Here I look among 13 crystals of space group P3m1 for one with a mean nearest-neighbour distance of 2.24 Å within 0.03 Å, calculating each candidate in turn with r2SCAN+rVV10 in VASP 6.6.1.

I use the known mean atomic mass of the candidates, given in the following table.

| candidate | mean atomic mass (u) |
|---|---|
| W2MoS6 | 72.89 |
| NbWTeSe3 | 106.88 |
| In4TeSe2S | 97.11 |
| YScAlN3 | 33.81 |
| AlIn2P3 | 58.26 |
| AlBSbAs | 58.62 |
| HfMoTeS3 | 83.04 |
| AlBN2 | 16.45 |
| MgGeN2 | 31.24 |
| ZrGaIn7Se7 | 94.84 |
| Hf2TeSeS2 | 104.61 |
| Si2GeC3 | 27.47 |
| Ta2Si4GeC5 | 50.58 |

Among crystals of space group P3m1, a higher mean atomic mass has mostly gone with a larger mean nearest-neighbour distance in earlier results, and this guides my choice.

For In4TeSe2S, my first candidate, I obtain 2.67 Å. The value is too high, so the next candidate is AlBSbAs, with a lower mean atomic mass of 58.62 u. It yields 2.24 Å. The result is within the tolerance, so this is the crystal I wanted.